The task is to find the pressure at which TiNiSi (Pnma) has a mean nearest-neighbour distance of 2.347 Å, within 0.002 Å. I use PBEsol in SIESTA for the calculations. Keep in mind that the calculations cover just 0, 3, 6 and 9 GPa. Values in between were not computed.

I start at 3 GPa and get 2.369 Å. With the value too high, I look at what we know: pressure usually brings the atoms closer together. This points me to 6 GPa, and that run gives 2.357 Å. By a straight line through the two most recent points, the target lies at about 8.5 GPa. At 9 GPa, the closest setting I can use, I get 2.347 Å. This meets the target of 2.347 Å within the tolerance, and the search stops.